**Finding the strain along [100] under uniaxial stress at which MgZnSi2N4 (P2_1) has the desired volume per atom**

Calculations with PBEsol, run in VASP 6.6.1, are used to find the strain along [100] under uniaxial stress that gives MgZnSi2N4 (P2_1) a volume per atom of 10.419 Å³ within 0.006 Å³. Calculations are possible at -0.8, 0, +0.8 and +1.6 % and at no other settings.

The first run, at 0 %, gives 10.464 Å³.

As stretching a crystal usually gives it more volume, and the present result is too high, the setting -0.8 % lies on the appropriate side. Its run gives 10.422 Å³. This agrees with the target of 10.419 Å³ within the tolerance. The search stops.